**Finding the biaxial strain in the (001) plane that gives HfN (rock salt) the wanted Fermi velocity**

For HfN (rock salt), I searched for the biaxial strain in the (001) plane that gives a Fermi velocity of 10.968 ×10⁵ m/s, within 0.030 ×10⁵ m/s. The runs used r2SCAN in GPAW. Any run would have to use one of -3, -1.5, 0, +1.5 and +3 %.

I started at 0 %. That gives 11.234 ×10⁵ m/s. This is too high. I needed a second point to see the direction. At +3 % I get 10.798 ×10⁵ m/s.

From the last two runs, a linear estimate gives about +1.8 %. The closest available choice is +1.5 %. The result there is 10.962 ×10⁵ m/s. This one is within the tolerance. The search is finished.

Here are all the runs, in the order I made them.

```
strain (%)  mean Fermi velocity (×10⁵ m/s)
0                                   11.234
3                                   10.798
1.5                                 10.962
```